At what thickness of a film with (001) faces does the density of states near the Fermi level of Hf3C2N (Immm) reach 0.27 states/eV per atom, within 0.02 states/eV per atom? Calculations with PBEsol in VASP answer this. The choice of setting is limited to 4.9, 9.7, 14.6 and 19.4 Å.

Start at 14.6 Å. This gives 0.35 states/eV per atom. The result lies above the target. Which way to move is not yet clear, so a second run follows at 9.7 Å. It gives 0.41 states/eV per atom. That step made the result worse. Going the other way, to 19.4 Å, gives 0.26 states/eV per atom. This is within the tolerance. The search ends.